We search 12 crystals of space group P-1 for a volume per atom of 23.835 Å³, within 0.800 Å³, and calculate the volume per atom for one candidate at a time with PBE+D3(BJ) in VASP 6.6.1.

We already know the mean atomic mass of all candidates, as the following table shows.

| candidate | mean atomic mass (u) |
|---|---|
| NaH4C3N3O4 | 11 |
| Pt2Se3S | 110 |
| Sb8Te10SeS | 118 |
| InSbTe3 | 124 |
| MnS2 | 40 |
| Cs2SiTe4 | 115 |
| LiAgAu2Cl8 | 66 |
| NaBH8O7 | 9 |
| CuSe2C2N2 | 39 |
| As2Se3S11 | 46 |
| RbBH8O7 | 13 |
| In2SeS | 85 |

To choose the next candidate, I rely on earlier results for crystals of space group P-1: those with a higher mean atomic mass mostly have a larger volume per atom.

The search opens with NaH4C3N3O4, which gives 9.870 Å³. With the result below the target, we turn to a higher mean atomic mass. The candidate LiAgAu2Cl8 has a mean atomic mass of 66 u and gives 23.331 Å³. This matches 23.835 Å³ within the tolerance, so the search ends here after two runs.